This protocol describes a search through 11 crystals of space group P-4m2 for a density of 4.6 g/cm³, within 0.1 g/cm³. The candidates are calculated one by one with VASP at the PBE level. For every candidate, the mean atomic mass is known beforehand. It is given in the following table.

```
candidate	mean atomic mass (u)
Ge2TeO3	53
Ti2C	36
Be3TeSe2	52
In2BAs3	78
Sn3Te	121
GaSeS2	53
Ga5InAs6	76
Be2GeN2	24
InReSb2Te	134
In2SbAs	107
Nb2SnSe	96
```

The choice is guided by earlier results for crystals of space group P-4m2. In those, crystals with a higher mean atomic mass mostly show a higher density. We start with Nb2SnSe and obtain a density of 5.5 g/cm³. The value exceeds the target. A candidate with a lower mean atomic mass is Ga5InAs6 (76 u), and its result is 5.1 g/cm³. Joining the two latest results by a straight line, we expect the target near a mean atomic mass of 51 u. We take Be3TeSe2, whose mean atomic mass of 52 u is nearest, and obtain 4.5 g/cm³. This crystal is therefore the one we were looking for, and the search ends after three runs.